Finding a wanted effective electron mass among crystals that contain scandium

Target: an effective electron mass of 1.3 mₑ, within 0.1 mₑ. The candidates are 9 crystals that contain scandium. Their effective electron mass is calculated one by one with LDA in VASP. The band gap of every candidate is known from earlier calculations. It is listed below.

```
candidate,band gap (eV)
ScAl2GaN4 (R-3m),1.14
ScInN2 (Pna2_1),2.11
Sc2TaNbO8 (P2),3.72
Sc2CdS4 (Aem2),2.17
YScAlGaN4 (Pm),1.87
ScInCdO4 (R3m),1.31
Sc2GaPO7 (Cm),4.54
ScAlBi2O6 (R3),2.91
Sc3In2N5 (Immm),0.90
```

The candidates are crystals that contain scandium. For such crystals that contain scandium, earlier results link a larger band gap with a larger effective electron mass in most cases. The choice relies on this link.

The opening candidate is ScAl2GaN4, with a result of 0.5 mₑ.

That is too low. The next candidate has a larger band gap. It is Sc2CdS4, with a band gap of 2.17 eV. It gives 1.3 mₑ.

It matches the target of 1.3 mₑ. The search stops after two runs.